We vary the biaxial strain in the (0001) plane for RuAsO3 (R3m). The goal is a volume per atom of 12.81 Å³, within 0.01 Å³. The calculations use PBEsol in SIESTA. The calculations can be done only at -1.6, -0.8, 0, +0.8 and +1.6 %.

A first run at 0 % gives 12.77 Å³.

The last result was too low. The next step follows from the fact that stretching a crystal usually gives it more volume. We therefore try +0.8 %. The run gives 12.81 Å³.

The result agrees with 12.81 Å³ within the tolerance. The search ends after two runs.